The question is at which biaxial strain in the (11-20) plane the density of GeSn4C3 (P3m1) reaches 6.50 g/cm³, within 0.01 g/cm³. I approached it with PBEsol calculations in GPAW. No settings other than -1.5, -0.75, 0, +0.75 and +1.5 % can be used for the runs.

At 0 %, the calculation gives 6.56 g/cm³. At this point the result is too high. It is known that stretching a crystal usually lowers its density, so the search moves to +1.5 %. This gives 6.43 g/cm³. A straight line through the last two runs reaches the target at about +0.69 %. The nearest available setting is +0.75 %, which gave 6.50 g/cm³. This meets the target within the tolerance. The search is complete after three runs.